We require a crystal, from 8 crystals of space group Pm-3m, whose lattice parameter a is 4.250 Å (tolerance 0.030 Å). Each candidate is calculated in turn with the unnamed plane-wave code at the r2SCAN+D4 level. For guidance, the mean atomic mass of each candidate, already known, is tabulated below.

| candidate | mean atomic mass (u) |
|---|---|
| Na3LiH4 | 9.99 |
| NaLi3H4 | 5.98 |
| Na3SI | 45.59 |
| Mg3ZnO4 | 25.29 |
| Na3LiF4 | 18.99 |
| NaLi3F4 | 14.98 |
| Sr3CaO4 | 45.87 |
| SrCa3O4 | 33.98 |

Earlier results for crystals of space group Pm-3m show that those with a higher mean atomic mass mostly have a larger lattice parameter a. This guides the choice of candidates.

1. We began with SrCa3O4, which gives 4.891 Å.
2. The value exceeds the target. We therefore moved to Na3LiH4, whose mean atomic mass is lower at 9.99 u, and obtained 4.633 Å.
3. Since the value is too high, the search moves to a lower mean atomic mass and takes NaLi3H4 (5.98 u), which yields 4.256 Å.

This crystal fits the target, and the search stops here.